**Selection of a crystal from crystals that contain indium for a set density of states near the Fermi level**

Among 14 crystals that contain indium, a crystal with a density of states near the Fermi level of 0.170 states/eV per atom, to within 0.010 states/eV per atom, was sought. Candidates were calculated one after another with r2SCAN+rVV10, using VASP. The atomic positions and cell shapes were taken from an earlier relaxation with rev-vdW-DF2.

Values of the mean atomic mass, already known for every candidate, are given in the table below.

| candidate | structure | mean atomic mass (u) |
|---|---|---|
| InB3P2N2 | P3m1 | 30 |
| InBAsN | P3m1 | 54 |
| InB3P2N2 | P-6m2 | 30 |
| InBPN | P3m1 | 43 |
| GaInGe2Te5 | P3m1 | 108 |
| InAgSi | I4mm | 84 |
| InPbSe | R-3m | 134 |
| Al2InBN4 | P3m1 | 29 |
| InBN2 | P-3m1 | 38 |
| InB3N4 | P-6m2 | 25 |
| InBSbN | P3m1 | 65 |
| GaInO2 | R3m | 54 |
| In4SnC2 | R3m | 86 |
| In3Sb2N | Immm | 100 |

Among crystals that contain indium, a higher mean atomic mass had been found mostly to go with a higher density of states near the Fermi level in earlier results. The search made use of this trend.

1. InBPN was calculated first, and its density of states near the Fermi level was found to be 0.339 states/eV per atom.
2. Being too high, the result led to the choice of InB3N4, a crystal with a lower mean atomic mass of 25 u, which yielded 0.079 states/eV per atom.
3. Being too low, the result led to the choice of InBN2, a crystal with a higher mean atomic mass of 38 u, which yielded 0.164 states/eV per atom.

This crystal matched the target of 0.170 states/eV per atom, and the search ended after three runs.